## Finding a crystal with a given band gap among crystals of four elements

We are looking for a crystal among 10 crystals of four elements whose band gap is 5.5 eV to within 0.2 eV. The band gap is calculated for one candidate after another, using HSE06 in VASP. Keep in mind that a different method, r2SCAN, was used to relax the crystal structures before these calculations were done. The table below gives the known mean atomic mass of each candidate.

```
candidate   structure  mean atomic mass (u)
Ca2HfTiO6      P4/mmm                  40.3
Sc2AlInN4        Cmmm                  36.0
LiYCu2P2        P-3m1                  47.5
LaMgAlO4         Aem2                  36.3
GaCd2AgS4       I-42m                  66.3
CaCdC2O6          R-3                  27.3
AlCo2SiGe2      P-4m2                  53.0
AlGa2InAs4      P-4m2                  72.6
Sc2PbB2O7         R32                  35.9
Cs2Pb2I5Br     I4/mmm                 139.5
```

Earlier results for crystals of four elements show that those with a higher mean atomic mass mostly have a smaller band gap. We used this to guide our choice of candidates.

The first candidate is LaMgAlO4, and its band gap comes out as 4.1 eV. We need to bring the value up, so the next crystal should have a lower mean atomic mass. We pick CaCdC2O6 (27.3 u) and get 5.5 eV. This crystal fulfils the target of 5.5 eV. It is the one we were looking for, found after two runs.